Finding the right share of Pb replaced by Cd for the mean nearest-neighbour distance of CsPbBr3 (cubic perovskite)

For CsPbBr3 (cubic perovskite), we want a mean nearest-neighbour distance of 3.09 Å (within 0.01 Å) and ask which share of Pb replaced by Cd gives it. Calculations with PBEsol in VASP were used to find out. Only the settings 0, 25, 50, 75 and 100 % were possible for the runs.

The run at 50 % comes out at 3.02 Å. The value is below the target, but from a single run we do not know in which direction to move. A second run at 75 % gives 2.98 Å.

Drawing a straight line through the last two results puts the target near 6 %, so we ran the closest available setting, 0 %, and got 3.18 Å. Following a straight line through the two latest points, the target should be at roughly 34 %. At 25 %, the closest setting available, we get 3.09 Å. This is close enough to 3.09 Å, and we are done after four runs.

All of the runs described so far are summarised in the table below, in the order in which they were made.

| share replaced (%) | mean nearest-neighbour distance (Å) |
|---|---|
| 50 | 3.02 |
| 75 | 2.98 |
| 0 | 3.18 |
| 25 | 3.09 |